We search for the share of Pt replaced by Pd that sets the density of SrPt5 (P6/mmm) to 15.476 g/cm³ within 0.300 g/cm³. Each run uses MACE-MPA-0 in MACE. Calculations are available only at 0, 20, 60, 80 and 100 %.

Our first run uses 60 % and returns 11.520 g/cm³. This is below the target. We probe a second setting, 20 %, to find the trend. The result is 14.134 g/cm³. The direction is correct and the distance is not yet sufficient. A run at 0 % returns 15.321 g/cm³. The target, 15.476 g/cm³, is thus met within the tolerance. In total the search took three runs.

The full sequence of runs is summarized below.

```
share replaced (%)  density (g/cm³)
60                           11.520
20                           14.134
0                            15.321
```